### Screening crystals of four elements for a target minimum direct gap

The question is which of 13 crystals of four elements has a minimum direct gap of 0.897 eV, within 0.100 eV. I calculate the minimum direct gap with r2SCAN in GPAW 26.7.0, one candidate at a time.

Earlier calculations give the formation energy for each candidate, as follows.

| candidate | formation energy (eV/atom) |
|---|---|
| HfTiPt2S8 (C2/m) | −0.983 |
| ZrHf2GeO8 (I-42m) | −3.289 |
| NbAg3Te3Se (R3m) | −0.366 |
| ScAlCdTe4 (I-4) | −0.772 |
| NaScW2O8 (I-4) | −2.651 |
| Al3GaSb2As2 (Pm) | −0.389 |
| MgSiSb2O8 (Amm2) | −1.726 |
| AlB2PN2 (I-4m2) | −0.680 |
| Al2GaSb2As (Imm2) | −0.339 |
| NaLaZr2O6 (P4/mmm) | −3.442 |
| Pb4Te2SeS (Pmm2) | −0.560 |
| Tl6SiGeF14 (Cmmm) | −2.476 |
| Ba2TaBiO6 (Amm2) | −2.626 |

Earlier results for crystals of four elements show that those with a higher formation energy mostly have a smaller minimum direct gap. This relation guides the choice among the candidates.

I began with NaScW2O8. Its minimum direct gap comes out as 3.706 eV.

The value lies above the target, which points to a higher formation energy. The next candidate is Al2GaSb2As, with −0.339 eV/atom, and it yields 0.950 eV.

This is the crystal I was looking for, so the search ends here.